The question was at which biaxial strain in the (100) plane the mean nearest-neighbour distance of BaSrHfTiO6 (Pmmm) comes to 2.1738 Å, within 0.0020 Å. We answered it with r2SCAN calculations in the unnamed plane-wave code. No setting other than -2, -1, 0, +1 and +2 % is accessible to the calculations.

A first calculation at 0 % yielded 2.1629 Å. So far the result is too low. It is known that stretching a crystal usually moves its atoms apart. The search therefore moves to +2 %. There the value is 2.1833 Å. From the last two runs, a linear estimate puts the target at about +1.1 %. The run at the nearest setting, +1 %, yielded 2.1735 Å. This lies within the tolerance of the target value. No further runs are needed.